Calculations with PBEsol in GPAW 26.7.0 serve to locate the share of Al replaced by Ga at which AlAgS2 (P3m1) reaches a volume per atom of 18.100 Å³, within 0.030 Å³. Runs are possible at 0, 33.3, 66.7 and 100 % only, so the answer has to be one of these settings.

The first run, at 66.7 %, gives 18.293 Å³. Since the value is above the target and a single run gives no direction, a second run follows at 100 %, giving 18.474 Å³. From a linear estimate through the last two runs, the target lies near 31 %, so the next run is at 33.3 %, the closest setting available. It gives 18.103 Å³. This is within the tolerance, and the search ends after three runs.